Which strain along [001] under uniaxial stress gives MgS (rock salt) a volume per atom of 17.21 Å³, to within 0.01 Å³? Runs with PBEsol in VASP 6.6.1 settle the question. You can run the calculation only at -1.5, -1, -0.5 and 0 %.

The search begins at 0 %, which gives 17.36 Å³. So far the result is too high. We know that stretching a crystal usually gives it more volume. This tells us which side to search, and the next run uses -1 %, which gives 17.26 Å³. A straight line through the two latest points meets the target at roughly -1.50 %. At -1.5 %, the nearest setting, the result is 17.21 Å³. That meets the target within the tolerance. The search ends here, after three runs.